## Tuning the longitudinal speed of sound of BSb (zinc blende) by share of Sb replaced by As

Which share of Sb replaced by As gives BSb (zinc blende) a longitudinal speed of sound of 6.116 km/s, within 0.060 km/s? Runs with PBEsol in Quantum ESPRESSO 7.5 are used to find it. Runs are available only at 0, 25, 50, 75 and 100 %.

Starting at 50 %, the calculation gives 6.666 km/s. The value is above the target. The direction is not yet known. A second run at 75 % gives 7.131 km/s. A straight line through the last two results meets the target near 20 %. The run at 25 % gives 6.293 km/s. The last step went the right way but not far enough. The next run is at 0 %. It gives 5.994 km/s. No setting meets the target of 6.116 km/s. The two neighbouring settings 0 % and 25 % give results on either side of it. Both miss the tolerance. The best available setting is 0 %, which gives 5.994 km/s. Linear interpolation puts the target near 10 %.